**Search over biaxial strain in the (111) plane for a target density of Ga (I-43d)**

The target is a density of 6.481 g/cm³ for Ga (I-43d), with a tolerance of 0.004 g/cm³. The setting varied is biaxial strain in the (111) plane, and each point is calculated with r2SCAN in VASP. Runs are restricted to -1, -0.5, 0, +0.5 and +1 %, with no intermediate settings possible.

At −1 %, the first calculation yields 6.563 g/cm³. The search moves to 0 %, because the value is too high and stretching a crystal usually lowers its density. The result there is 6.501 g/cm³. A straight line through the last two results puts the target near +0.32 %. We run the nearest available setting, +0.5 %, and get 6.497 g/cm³. The direction is right, so the search continues further, to +1 %, and obtains 6.478 g/cm³. This is within the tolerance, so the search ends after four runs. Between the runs, interpolation gives about +0.921 % for exactly 6.481 g/cm³.